## Choosing the thickness of a film with (11-20) faces that gives ZnSe (R3m) a wanted electron affinity

We look for the thickness of a film with (11-20) faces at which ZnSe (R3m) has an electron affinity of 3.490 eV. A deviation of up to 0.030 eV is accepted. The calculations use r2SCAN in the unnamed code. Calculations are available only at 4, 6, 8 and 10 Å.

A first calculation at 10 Å yields 3.569 eV.

With the starting setting at the edge of what is available and its result above the target, the search can only proceed in one direction. It moves to 6 Å, where the calculation returns 3.410 eV.

One result is above the target and one below, at 6 Å and 10 Å. The next run uses 8 Å, a setting between them. The result is 3.491 eV.

The search is complete. At 8 Å the result is 3.491 eV, close enough to 3.490 eV.